Target minimum direct gap for ZnSiAs2 (I-42d): search over biaxial strain in the (001) plane

Using VASP with r2SCAN, we vary the biaxial strain in the (001) plane for ZnSiAs2 (I-42d) until its minimum direct gap comes to 1.479 eV, within 0.030 eV. The crystal structures had been relaxed with PBEsol before these calculations. The setting can take the values -3, -2, -1 and 0 %, and runs at intermediate settings are not possible.

Starting from 0 %, the calculation returns 1.410 eV. Run one was made at the edge of the available settings. Its value was too low, which leaves settings on one side only. Setting -1 % comes next and gives 1.537 eV. Between the neighbouring settings -1 % and 0 %, the result passes 1.479 eV, but neither setting lands within the tolerance. The best available is -1 %, which gives 1.537 eV. Interpolating linearly between the two results gives an estimate of about -0.5 %.